Finding a target density of states near the Fermi level among crystals that contain palladium

Question: which of 10 crystals that contain palladium has a density of states near the Fermi level of 1.0 states/eV per atom, within 0.1 states/eV per atom? Method: PBEsol in CP2K 2026.2, one candidate per run. The crystal structures had been relaxed with r2SCAN before these calculations.

The mean atomic mass of each candidate is already known and listed below.

| candidate | mean atomic mass (u) |
|---|---|
| FePd (CsCl type) | 81 |
| MgPd2Pt5 (I4/mmm) | 152 |
| NiPd2MoGe2 (P-4m2) | 85 |
| LiPd2Ge (Heusler) | 73 |
| Cu3Pd (I4/mmm) | 74 |
| Pd4S (P-42_1c) | 92 |
| Sr2PdWO6 (Fm-3m) | 56 |
| NiPd2Si6 (I4/mmm) | 49 |
| Zr2HfPdSi4 (Pm) | 72 |
| GaNiPdAs (Pmn2_1) | 77 |

For crystals that contain palladium, the mean atomic mass and the density of states near the Fermi level mostly rise together. Earlier results show this. The choice of the next candidate follows it.

The search starts with Pd4S. The result is 0.6 states/eV per atom. Below the target. The search turns to MgPd2Pt5, whose mean atomic mass is 152 u, a higher value. Its result is 1.0 states/eV per atom. This crystal is the one sought. The search ends.